Calculations with PET-OMat-S, performed in UPET, are used to locate the pressure at which Hf3GeO8 (Cmmm) has a mean nearest-neighbour distance of 2.1176 Å, within 0.0020 Å. Within this study, a crystal can be computed at 0, 3, 6, 9 and 12 GPa only.

A first calculation at 0 GPa yields 2.1490 Å. It is well established that pressure usually brings the atoms closer together. As the current result was too high, the setting 3 GPa was the sensible next choice, and it returned 2.1382 Å. The two latest results, joined by a straight line, suggest about 8.7 GPa. At 9 GPa, the closest available value, the calculation gives 2.1188 Å. This meets the target within the tolerance, and three runs were needed in all.